## The pressure needed for a given Drude plasma energy of TiCu (P4/nmm)

To find the pressure at which TiCu (P4/nmm) has a Drude plasma energy of 4.50 eV within 0.01 eV, runs at several settings are calculated with r2SCAN in the unnamed plane-wave code. Calculations are available only at 0, 1.5, 3, 4.5 and 6 GPa.

The calculation at 0 GPa, the first in the series, gives 4.31 eV.

The search began at the end of the range of settings, where the result came out too low. This leaves settings on one side only. With 1.5 GPa the calculation gives 4.36 eV.

By a linear estimate from the last two runs, the target lies at about 5.7 GPa. The closest setting that can be used is 6 GPa, and it gives 4.49 eV.

This meets the target of 4.50 eV within the tolerance, which ends the search.